A search among crystals that contain gallium for a given formation energy

This search goes through 14 crystals that contain gallium to find one with a formation energy of -0.251 eV/atom within 0.050 eV/atom. The calculations use PBE in VASP, one crystal at a time. The mean atomic mass of each candidate is already known and is listed in the following table.

```
candidate            mean atomic mass (u)
AlGaB4As6 (Cm)                       49.1
Al5Ga4In3As12 (P1)                   69.1
Ga3As2P (Imm2)                       65.0
GaIn2B2Sb5 (Imm2)                    93.0
AlGaPN (Pm)                          35.4
AlGa5N6 (P31m)                       38.3
Nd4Ga16Co3 (P4/mmm)                  81.3
Hf2Ga8Ni (P4/mmm)                    88.5
Mn9Ga16Fe (R3m)                      64.1
Sc3AlGa2N6 (P3m1)                    32.1
SrAl3Ga (Cmme)                       47.7
GaIn5AsN5 (Cm)                       65.7
GaNi5Hg4 (P4/m)                     116.6
Lu2GaInO6 (P-3m1)                    63.0
```

The choice of candidates is guided by earlier results for crystals that contain gallium, in which a higher mean atomic mass mostly came with a higher formation energy.

The first candidate is GaIn5AsN5, and its formation energy comes out as 0.092 eV/atom.

That is above the target, so we choose AlGaB4As6, whose mean atomic mass of 49.1 u is lower. It gives 0.016 eV/atom.

This is too high, so a crystal with a lower mean atomic mass is next: AlGaPN, whose mean atomic mass is 35.4 u. It gives -0.432 eV/atom.

Following a straight line through the last two results, the target should lie near a mean atomic mass of 40.9 u. The closest remaining candidate, AlGa5N6 at 38.3 u, gives -0.622 eV/atom.

Against expectation, the result for AlGa5N6 is further off. The mean atomic mass is only a rough guide, and the search proceeds. Since the value is too low, the next candidate is SrAl3Ga, with a higher mean atomic mass of 47.7 u. Its result is -0.272 eV/atom.

This crystal therefore meets the requirement, which completes the search.